Finding the strain along [001] under uniaxial stress at which MgZn2O3 (I4/mmm) reaches a set mean nearest-neighbour distance

The aim is the strain along [001] under uniaxial stress at which the mean nearest-neighbour distance of MgZn2O3 (I4/mmm) comes to 2.104 Å, within 0.002 Å. The runs use PBEsol in VASP 6.6.1. No setting other than -2.25, -1.5, -0.75 and 0 % can be run.

The first run, at 0 %, gives 2.119 Å. The current value is too high, and stretching a crystal usually moves its atoms apart. This points to -0.75 % as the next setting. It gives 2.103 Å.

This matches the target within the tolerance. The search ends here, after two runs. By interpolation, the setting for exactly 2.104 Å is about -0.703 %.